### Searching among crystals of space group R3 that contain oxygen for a crystal with a chosen band gap

Using VASP with PBEsol, the workflow calculates the band gap of 13 crystals of space group R3 that contain oxygen one by one until it finds a value of 1.14 eV, within 0.10 eV. Each candidate's formation energy has been calculated before, and the table below summarizes these results.

```
candidate   formation energy (eV/atom)
NaLiZrMoO6                      -2.494
Ga3In3WO12                      -1.838
VBe2BO6                         -2.394
TiZn2SiO6                       -2.337
VAl3O6                          -2.881
Li2ZrMoO6                       -2.549
TaNbH2O6                        -2.071
YSc3O6                          -3.580
Ti2FeNiO6                       -2.223
NiSiBi2O6                       -1.590
MnCoSn2O6                       -1.392
Zn2GePbO6                       -1.372
Sc3Ga3WO12                      -2.643
```

The choice is guided by earlier results for crystals of space group R3 that contain oxygen, where the band gap is mostly smaller when the formation energy is higher.

1. For NaLiZrMoO6, the first crystal calculated, the band gap is 2.40 eV.
2. Since the result lies above the target, a crystal with a higher formation energy is taken next: Ga3In3WO12, at -1.838 eV/atom, which gives 2.10 eV.
3. This is too high, so the next candidate should have a higher formation energy. The choice is MnCoSn2O6, whose formation energy is -1.392 eV/atom, and it gives 0.00 eV.
4. A linear estimate based on the last two results points to a formation energy of about -1.634 eV/atom, so NiSiBi2O6, whose formation energy of -1.590 eV/atom is nearest among those left, is calculated next. It gives 1.08 eV.

With this value the crystal meets the requirement, and no further candidates need to be calculated.